We search 11 crystals that contain scandium for one with a band gap of 1.633 eV. A deviation of up to 0.070 eV is accepted. Each candidate is calculated in turn with optB88-vdW in SIESTA 5.4.2.

The volume per atom of every candidate is known from earlier calculations. It is shown below.

| candidate | volume per atom (Å³) |
|---|---|
| ScInN2 (R-3m) | 12.361 |
| KScZr2O6 (P4/mmm) | 13.683 |
| Sc2Te2ICl (P3m1) | 30.977 |
| ScS (rock salt) | 17.804 |
| LiScH2F2 (R3m) | 10.655 |
| ScTi2AgO6 (I-42m) | 10.983 |
| ScVSi2 (Pmn2_1) | 15.666 |
| ScAlInN3 (P3m1) | 11.126 |
| ScAl2InN4 (Cmmm) | 10.749 |
| ScRhS (half-Heusler) | 17.576 |
| Sc4AlN5 (I4/m) | 10.976 |

Within crystals that contain scandium, crystals with a larger volume per atom mostly show a smaller band gap. This comes from earlier results. It guides which candidate we try.

The first candidate is ScRhS. Its band gap comes out at 0.000 eV. This result is too low. A crystal with a smaller volume per atom is tried next. That is LiScH2F2, with a volume per atom of 10.655 Å³. It gives 3.003 eV. A linear estimate suggests a volume per atom of about 13.812 Å³. No remaining candidate is closer to this than KScZr2O6, at 13.683 Å³. The calculation gives 1.660 eV. This value is close enough to 1.633 eV. The search is complete after three runs.